The question is which of 10 crystals that contain palladium has a product of resistivity and mean free path of 5.482 ×10⁻¹⁶ Ω m², within 0.300 ×10⁻¹⁶ Ω m². I calculated the product of resistivity and mean free path for one candidate at a time, with PBEsol in VASP. From earlier calculations we have the Fermi velocity for each candidate:

```
candidate              mean Fermi velocity (×10⁵ m/s)
InAuPd (half-Heusler)                           9.639
Ag3Pd (I4/mmm)                                  9.853
Co3Pd (Cu3Au type)                              3.204
Hf2Pd (I4/mmm)                                  4.842
Li2Pd (P6/mmm)                                  8.368
Fe2PdPt (Cmmm)                                  4.359
Au2PdSn (P-6m2)                                 6.954
Fe2PdPt (I4/mmm)                                4.476
AlCuPd2 (P4/mmm)                                7.121
Co3Pd (Cmmm)                                    2.859
```

Earlier results for crystals that contain palladium show that those with a higher Fermi velocity mostly have a larger product of resistivity and mean free path. I used that to choose among the candidates. The first candidate is Fe2PdPt (I4/mmm). Its product of resistivity and mean free path comes out as 8.237 ×10⁻¹⁶ Ω m². The result is above the target. I moved to a crystal with a lower Fermi velocity, Co3Pd (Cmmm) with 2.859 ×10⁵ m/s. It comes out at 5.645 ×10⁻¹⁶ Ω m². That matches the target of 5.482 ×10⁻¹⁶ Ω m². The search ends with this crystal, after two runs.